A target minimum direct gap among crystals that contain silicon

Here the target is a minimum direct gap of 8.84 eV, within 0.20 eV. There are 9 crystals that contain silicon to choose from. We work through them one at a time with GLLB-SC in GPAW. Structural relaxation was done first, with PBEsol, not with the method used for the values here. The known values of mean atomic mass for the candidates are as follows.

| candidate | mean atomic mass (u) |
|---|---|
| HfSiGe4N8 (R3m) | 43.5 |
| Si3Ge (C2/m) | 39.2 |
| HfSiGe4N8 (C2/m) | 43.5 |
| Ti3Si3N8 (R3) | 24.3 |
| Al2Si2O7 (C2/c) | 20.2 |
| Si7Sn3 (Imm2) | 55.3 |
| Si3Ge3N8 (Pm) | 29.6 |
| HfSiC2 (R3m) | 57.6 |
| Mg4Hf2SiGeN8 (P1) | 41.7 |

Earlier results for crystals that contain silicon show a pattern. Those with a higher mean atomic mass mostly have a smaller minimum direct gap. This guides our choice. Start with Mg4Hf2SiGeN8. The calculated minimum direct gap is 5.08 eV. The value falls short. We choose Ti3Si3N8 next, since its mean atomic mass, 24.3 u, is lower. It gives 3.16 eV. This goes the wrong way. Ti3Si3N8 breaks the rule of thumb, which shows that the mean atomic mass alone does not decide. The search continues. A lower mean atomic mass should bring the value up. So we try Al2Si2O7, at 20.2 u. The result is 8.89 eV. So this crystal is the one sought. We stop here.